Which of the 10 crystals that contain nitrogen has a band gap of 2.4 eV, give or take 0.1 eV? I checked one candidate at a time with HSE03 calculations in VASP 6.6.1. The crystal structures were relaxed with PBEsol before these calculations. Each candidate's mean atomic mass was known in advance:

| candidate | mean atomic mass (u) |
|---|---|
| Hf4Cr3N7 (C2/m) | 69.1 |
| ScAlN2 (P-4m2) | 25.0 |
| ScGaN2 (P4/mmm) | 35.7 |
| BN (zinc blende) | 12.4 |
| YScAlN3 (Imm2) | 33.8 |
| ScAlGaN3 (P3m1) | 30.6 |
| YAl3N4 (Cmmm) | 28.2 |
| Sc2GaN3 (P6_3/mmc) | 33.6 |
| Li4ScNbN4 (P2/m) | 22.2 |
| B2SbN (P-4m2) | 39.3 |

To choose, I relied on what earlier results show for crystals that contain nitrogen: where the mean atomic mass is higher, the band gap is mostly smaller.

1. First up was BN, with a result of 5.5 eV.
2. With the result too high, B2SbN came next because of its higher mean atomic mass (39.3 u). It gave 0.0 eV.
3. A linear estimate from the last two results gives a mean atomic mass of about 27.6 u. The nearest candidate still left was YAl3N4 (28.2 u), which gave 2.7 eV.
4. The last two results, joined by a straight line, point to a mean atomic mass of about 29.4 u. Among those left, ScAlGaN3 is closest with 30.6 u. Its result was 2.3 eV.

Since this is within the tolerance, this crystal is the answer, found after four runs.